This entry tracks a search over pressure for FeCo2Te4 (C2/m). The target is a mean nearest-neighbour distance of 2.4869 Å within 0.0040 Å, and each run uses PBE in VASP. Of all possible settings, only 0, 2.5, 5 and 10 GPa can be used in a run.

The search starts at 0 GPa, which gives 2.5652 Å. Because pressure usually brings the atoms closer together, a value that is too high means stepping toward 2.5 GPa. Result: 2.5409 Å. Drawing a straight line through the two latest results puts the target at about 8.1 GPa, so 10 GPa is used as the nearest available setting. Result: 2.4887 Å. This meets the tolerance. Search finished.